I wanted one of 11 crystals of space group P-6m2 that contain oxygen with a density of states near the Fermi level of 0.201 states/eV per atom, within 0.040 states/eV per atom. The candidates were calculated one by one with PBE in CP2K 2026.2. Structural relaxation was done separately, with PBEsol, before any of these values were calculated.

These are the candidates, along with their mean atomic mass, which is already known:

```
candidate  mean atomic mass (u)
MnGa2SnO6                  40.9
Sc2CO                      29.5
Ru2SiO                     61.6
ScTaCO                     63.5
Li2NbCuO4                  29.3
Ti2Te2O                    73.4
MnGa2SiO6                  31.8
Ru2GeO                     72.7
MnGa2GeO6                  36.3
ScTaNO                     64.0
ScTaGeO                    78.6
```

What helps here is that, in earlier results for crystals of space group P-6m2 that contain oxygen, a higher mean atomic mass has mostly come with a higher density of states near the Fermi level. So the mean atomic mass can guide which one to check.

The first candidate is Ti2Te2O, and its density of states near the Fermi level comes out at 1.028 states/eV per atom.

Too high. Moving to a lower mean atomic mass, the next candidate is MnGa2SiO6 (31.8 u), which gives 0.134 states/eV per atom.

A straight line through the last two results puts the target at a mean atomic mass of about 34.9 u. Of the candidates left, MnGa2GeO6 is closest (36.3 u), and it gives 0.101 states/eV per atom.

MnGa2GeO6 went in the opposite direction to what the mean atomic mass suggested, so the mean atomic mass is only a rough guide. Since the result is below the target, I picked a crystal with a higher mean atomic mass, Ru2SiO with 61.6 u, and got 0.946 states/eV per atom.

A straight-line fit to the last two points suggests a mean atomic mass of about 39.3 u. That makes MnGa2SnO6 (40.9 u) the best remaining pick, and it comes out at 0.215 states/eV per atom.

It's within the tolerance, so this is the one. Total: five runs.